TlBiS2 (R-3m): search over pressure for a target lattice parameter a

The question was at which pressure the lattice parameter a of TlBiS2 (R-3m) came to 4.039 Å, within 0.006 Å. This was answered by PBEsol calculations in VASP 6.6.1. Settings available for the runs: 0, 2, 4 and 6 GPa. Nothing in between could be run.

Started at 0 GPa. Result: 4.085 Å. Result too high. Because pressure usually shortens the lattice parameters, the search moved to 2 GPa, which returned 4.040 Å. The result lay within the tolerance, so the search stopped there.